# Which of the crystals of three elements has the wanted mean nearest-neighbour distance?

Which of 14 crystals of three elements has a mean nearest-neighbour distance of 2.5075 Å, within 0.0300 Å? We calculate the mean nearest-neighbour distance with MACE-MPA-0 in MACE, one candidate at a time. The mean atomic mass is known for all candidates. The table collects it.

```
candidate         structure  mean atomic mass (u)
Ba2Zr7O16               R-3                 46.77
TiFe3B4                  Pm                 32.33
AlCu2Ag                 R3m                 65.49
TlPbI3                 Cmcm                158.46
Ni3Cu3Sn2             P-6m2                 75.52
Ta4NbMo                C2/m                152.11
SrTiO3                 P4mm                 36.70
Hf3P2S3               P-62m                 86.70
RbCdCl3    cubic perovskite                 60.85
Ti6GaPb                Pm-3                 70.52
ScZnAu6                C2/m                161.52
Ca3BiN                Pm-3m                 68.64
V2FeW               Heusler                 85.39
Zr3SiO8                Pmmm                 35.81
```

Earlier results for crystals of three elements show that those with a higher mean atomic mass mostly have a larger mean nearest-neighbour distance. We use this to guide the choice.

Our first choice, TlPbI3, yields 3.3187 Å. We need a lower value, so we choose RbCdCl3, with a lower mean atomic mass of 60.85 u. Its result is 2.8663 Å. The value is too high. Next comes TiFe3B4, whose mean atomic mass of 32.33 u is lower, and it gives 1.9667 Å. A straight line through the last two results puts the target at a mean atomic mass of about 49.47 u. Of the candidates left, Ba2Zr7O16 comes nearest (46.77 u), and it gives 2.1671 Å. After four runs, we stop the search. The rule and the results point to a mean atomic mass between 46.77 u and 60.85 u, and no candidate we have not yet tried lies in that window. Ba2Zr7O16 comes closest, with 2.1671 Å.